This part of the data set asks at which pressure the density of Al4Ni5Cu3 (P3m1) reaches 7.425 g/cm³, within 0.040 g/cm³. The answer comes from calculations with MACE-MPA-0 in MACE. Within this data set, results can only be looked up at 0, 5, 10, 15 and 20 GPa.

At 0 GPa, the first calculation gives 6.873 g/cm³.

The current value is too low, and pressure raises the density. The search therefore moves to 10 GPa, which gives 7.266 g/cm³.

From a straight line through the last two points, the target lies at about 14.0 GPa. The run at 15 GPa, which is closest to that, gives 7.435 g/cm³.

Since this falls within the tolerance, the search is complete.